Finding the pressure that gives CuSbTe2 (R3m) a chosen density

Our question: at what pressure does the density of CuSbTe2 (R3m) reach 5.903 g/cm³, within 0.100 g/cm³? We answer it with PBE calculations in VASP. The answer must come from the settings we can actually run. Those are 0, 2, 4 and 6 GPa, and only those.

We start at 0 GPa. The result is 5.612 g/cm³.

So far the value is too low. Since pressure raises the density, the search moves to 2 GPa. That run gives 5.912 g/cm³.

That is within the tolerance, so the search ends.

For the exact target of 5.903 g/cm³, interpolation between the runs gives about 1.94 GPa.